The task is to find the biaxial strain in the (001) plane at which the minimum direct gap of Nb2Hg2O7 (Fd-3m) reaches 0.990 eV, within 0.005 eV. We answer this with PBE calculations in VASP 6.6.1. We did not relax the structures with the same method. They had already been relaxed with PBEsol. Runs can only be done at the following settings: -0.5, 0, +0.5 and +1 %.

Starting at 0 %, we obtain 1.078 eV. Since the value is too high and one run gives no direction, we try +0.5 % next, which gives 1.033 eV.

Fitting a straight line to the last two points gives about +0.98 %. The closest setting we can use is +1 %, with a result of 0.989 eV. The result lies within the tolerance, which completes the search.